Finding the biaxial strain in the (0001) plane that gives Al4CoNi2Ru (R-3m) a chosen maximum atomic spin moment

At what biaxial strain in the (0001) plane does the maximum atomic spin moment of Al4CoNi2Ru (R-3m) reach 0.78 μB, within 0.01 μB? We answer this with calculations using PBE in VASP. Only the following settings are available for runs: -1.6, -0.8, 0, +0.8 and +1.6 %.

A first calculation at 0 % yields 0.75 μB. This is too low, and one run cannot tell us which way to go. A second run at -1.6 % gives 0.70 μB. A straight line through the last two runs reaches the target at about +0.96 %. The nearest available setting is +0.8 %, which gives 0.78 μB. We have reached the target of 0.78 μB within the tolerance, which ends the search.